# Finding the biaxial strain in the (001) plane that gives Ga2O3 (C2/m) a wanted minimum direct gap

At which biaxial strain in the (001) plane does Ga2O3 (C2/m) have a minimum direct gap of 3.608 eV, within 0.030 eV? To find out, we run HSE06@PBE calculations in GPAW at several settings. The geometries were taken from an earlier relaxation with PBEsol, a method different from the one used here. Calculations are available only at -1.2, 0, +1.2 and +2.4 %, so the answer has to be chosen from among these settings.

A first calculation at 0 % yields 4.023 eV. That lies above the target. To learn which way to move, we add a run at -1.2 %, which gives 4.182 eV. A straight line through the last two runs reaches the target at about +3.1 %. The nearest available setting is +2.4 %, which gives 3.616 eV. This is within the tolerance, so the search ends here after three runs.